The aim is to find, among 12 crystals that contain zinc, a crystal whose longitudinal speed of sound is 5.660 km/s to within 0.100 km/s. Each candidate is calculated in turn with MACE-MPA-0+D3(BJ) using MACE 0.3.16.

The mean atomic mass, known beforehand for all candidates, is given in the table below.

```
candidate,structure,mean atomic mass (u)
Mg3ZnGe2O8,P-3m1,29.40
Zn2Cd2GeSnO8,Pmm2,48.21
ZnAg2SiSO3,Pc,48.66
Zn3Hg3Te5S,P3m1,122.33
Mg2Zn4GaIn3O12,Pm,41.65
MgZn5Hg2Te4S4,P1,86.94
MgZn4Cd3O8,P3m1,46.94
Zn2CdTe3,Cmc2_1,104.33
ScZn2Al2InO8,C2/m,33.75
Zn2BrN,Pnma,56.17
Mg3Zn4CdO8,P3m1,35.93
Zn4CdTeSe4,Imm2,81.74
```

Among crystals that contain zinc, earlier results indicate that a higher mean atomic mass usually goes with a lower longitudinal speed of sound. That trend is used to guide the search.

ScZn2Al2InO8 was calculated first and gives a longitudinal speed of sound of 7.362 km/s. Being too high, this calls for a candidate with a mean atomic mass that is higher. Zn4CdTeSe4, at 81.74 u, gives 3.882 km/s. A linear estimate from the last two results points to a mean atomic mass of roughly 57.22 u. The nearest remaining crystal is Zn2BrN (56.17 u), and its result is 4.006 km/s. The result is too low, so a crystal whose mean atomic mass is lower comes next. That is Mg3Zn4CdO8 (35.93 u), which gives 6.019 km/s. Following a linear estimate based on the last two results, a mean atomic mass near 39.54 u should hit the target. Among the candidates left, Mg2Zn4GaIn3O12 (41.65 u) is nearest and gives 5.636 km/s. Since this meets the target value 5.660 km/s, the search is finished.